The goal is to find which of 11 crystals of space group Cmmm has a minimum direct gap of 1.31 eV, within 0.10 eV. The minimum direct gap is calculated with PW91 in SIESTA, one candidate at a time.

For each candidate, the volume per atom is already known from earlier work. The table shows these values.

| candidate | volume per atom (Å³) |
|---|---|
| SnSiO4 | 10.4 |
| TaBiO4 | 14.6 |
| VGaO4 | 10.3 |
| ZrGeO4 | 11.6 |
| Y3NbO7 | 13.7 |
| VAlO4 | 9.6 |
| Ta3O7F | 12.3 |
| VInO4 | 11.7 |
| ZrHfO4 | 12.9 |
| Nb3O7F | 12.4 |
| ZrTiO4 | 11.8 |

Among crystals of space group Cmmm, a larger volume per atom mostly goes with a larger minimum direct gap. This is known from earlier results. It helps us choose the next candidate.

1. For the first run, I chose TaBiO4. Its calculated minimum direct gap is 1.92 eV.
2. The last result is above the target. So I looked for a smaller volume per atom. Y3NbO7 has a volume per atom of 13.7 Å³ and gives 2.67 eV.
3. For Y3NbO7, the value went further from the target. This does not fit the rule of thumb. The volume per atom alone does not decide the result. I continued the search. Since the value is too high, the search moves to a smaller volume per atom. The next candidate is ZrTiO4, with 11.8 Å³. It gives 2.16 eV.
4. Since the value is too high, the search moves to a smaller volume per atom. The next candidate is SnSiO4, with 10.4 Å³. It gives 1.32 eV.

The result lies within the tolerance. This crystal is the answer, found after four runs.